The aim of this part was to find the strain along [100] under uniaxial stress at which the minimum direct gap of Si3Ge2SnN8 (C2/m) reached 0.94 eV, within 0.01 eV. To answer this, calculations were run with LDA in VASP. For the geometry, structures that had previously been relaxed with PBEsol were used. We were able to run the calculations at 0, +1.2, +2.4 and +3.6 % and at no other settings.

The first setting tried was 0 %, and the result was 1.23 eV. Since the first run had been at the end of the available settings and its value was too high, the remaining candidates all lay on one side. Running +1.2 % next gave 1.13 eV. From a straight line through the two most recent runs, the target lay at about +3.5 %. The next run was made at +3.6 %, the nearest available setting, and gave 0.94 eV. The result was within the tolerance, and the search ended here after three runs.

The runs were recorded in the table below in the same order as they were made.

| strain (%) | minimum direct gap (eV) |
|---|---|
| 0 | 1.23 |
| 1.2 | 1.13 |
| 3.6 | 0.94 |